Using GPAW 26.7.0 and PBEsol, we search for the biaxial strain in the (0001) plane at which CuIr (WC type) reaches a density of 16.125 g/cm³ within 0.020 g/cm³. Calculations are available only at the following settings: 0, +0.75, +1.5 and +2.25 %.

We begin at 0 % and obtain 16.267 g/cm³.

The value so far is too high. Because stretching a crystal usually lowers its density, the next setting should lie on the side this indicates, so we try +1.5 %. It gives 15.976 g/cm³.

The linear estimate from the last two runs is about +0.73 %. Taking the nearest setting, +0.75 %, we find 16.119 g/cm³.

Here the result meets the target within the tolerance, and the search is complete after three runs.

Gathered in one place, the runs of this exercise are listed below in the sequence in which they were made.

| strain (%) | density (g/cm³) |
|---|---|
| 0 | 16.267 |
| 1.5 | 15.976 |
| 0.75 | 16.119 |